### Finding the biaxial strain in the (0001) plane that gives MgCdC2O6 (R-3) the wanted minimum direct gap

The aim here is to find the biaxial strain in the (0001) plane at which MgCdC2O6 (R-3) has a minimum direct gap of 4.37 eV, within 0.01 eV. The calculations use PBE in SIESTA. The available runs cover -1.5, -1, -0.5 and 0 %, and nothing in between or beyond.

At 0 %, the first result is 4.33 eV. At the end of the range, the first run gave a value that is too low. That leaves settings on one side only. Next is -0.5 %, which gives 4.38 eV. This is close enough to the target of 4.37 eV, and the search ends after two runs. An interpolation between the runs puts the exact value of 4.37 eV at about -0.400 %.